We search 8 crystals that contain silicon for a minimum direct gap of 2.2 eV, allowing 0.2 eV. The minimum direct gap of each candidate is computed separately with PBE+rVV10L in VASP 6.6.1. The crystal structures had been relaxed with PBEsol before these calculations.

We start from the mean atomic mass of each candidate, already available and shown below.

```
candidate           mean atomic mass (u)
Si3Ge (Cm)                          39.2
In2SiGeO7 (Cm)                      40.2
ZrSiC2 (R3m)                        35.8
Sc3Si6N11 (P4bm)                    22.9
Si2Ge (C2/m)                        42.9
Ti2SiPbO6 (P4/mmm)                  42.7
SiO2 (I4/mmm)                       20.0
SiO2 (P3_221)                       20.0
```

Earlier results for crystals that contain silicon show that those with a higher mean atomic mass mostly have a smaller minimum direct gap. This guides the choice of candidates.

1. The first result, for Si2Ge, is 1.0 eV.
2. Since the value is below the target, we turn to ZrSiC2, with a lower mean atomic mass of 35.8 u. It returns 1.0 eV.
3. The result falls short of the target. We move to a lower mean atomic mass and take Sc3Si6N11 (22.9 u), which yields 2.5 eV.

Status: no match found. The rule guiding the search, together with the results so far, puts the required mean atomic mass between 22.9 u and 35.8 u. None of the candidates not yet computed lies there. Closest result: Sc3Si6N11, with 2.5 eV.